**Search among crystals of four elements for a target band gap**

Of 14 crystals of four elements, one was sought with a band gap of 3.2 eV, within 0.1 eV. The band gap was calculated candidate by candidate, using LDA in GPAW 26.7.0.

For each candidate the formation energy had been calculated before. The table gives these values.

```
candidate    structure  formation energy (eV/atom)
BaTi2PbO6       P4/mmm                      -3.042
GaInBiP           Pmm2                      -0.040
TaNbCrC3          P3m1                      -0.374
MgCoNi2C        P4/mmm                      -0.186
BaCaTi2O6        I-42m                      -3.460
Cd6TeSe2S3          Cm                      -0.562
ScGaAsP            R3m                      -0.560
BaSrZr2O6       P4/mmm                      -3.664
Ti4Fe8Sn3C       Pm-3m                      -0.172
AlGa2In2As5         Cm                      -0.293
YInAg2Se4          I-4                      -0.656
SiGeSn2O8          I-4                      -2.165
VCo2MoSb4        P-6m2                      -0.067
ZrSn2Pb3O9      P4/mmm                      -2.044
```

Among crystals of four elements, a higher formation energy had mostly gone with a smaller band gap in earlier results. The search was steered by this. A first calculation on VCo2MoSb4 gave a band gap of 0.0 eV. The last result was below the target. Next was BaSrZr2O6, chosen for its lower formation energy of -3.664 eV/atom, and it gave 3.2 eV. That matched the target of 3.2 eV within the tolerance, and the search among crystals stopped here.